At which biaxial strain in the (0001) plane does the effective hole mass of CsMgCl3 (P6_3/mmc) come to 2.39 mₑ, within 0.01 mₑ? This is answered by PBE calculations carried out in VASP 6.6.1. Runs are restricted to -0.5, 0, +0.5 and +1 %, and no other settings can be used.

At 0 %, a value of 2.32 mₑ is obtained. Since the result is too low and one run does not show the direction, +1 % is tried next. The result is 2.46 mₑ.

From a straight line through the last two results, the target is expected at about +0.50 %. The run at +0.5 %, the nearest possible, gives 2.39 mₑ. With this, 2.39 mₑ is matched within the tolerance after three runs, and the search is closed.

All runs described above are listed below in the order in which they were made.

| strain (%) | hole mass (mₑ) |
|---|---|
| 0 | 2.32 |
| 1 | 2.46 |
| 0.5 | 2.39 |